Locating the uniaxial strain along z at which SiO2 (P3_221) attains a given energy above the undeformed crystal

We seek the uniaxial strain along z at which the energy above the undeformed crystal of SiO2 (P3_221) equals 0.8 meV/atom to within 0.2 meV/atom. The calculations use PBEsol as implemented in the unnamed plane-wave code. Runs are limited to -3, -2.25, -1.5 and -0.75 %, and no intermediate settings are available.

The first run, at -3 %, gives 3.6 meV/atom.

Physically, the energy rises as the crystal is deformed further. As the value so far is too high, the next run was made with -1.5 %, which yields 0.9 meV/atom.

With 0.9 meV/atom at -1.5 %, the target is reached, and the search stops after two runs.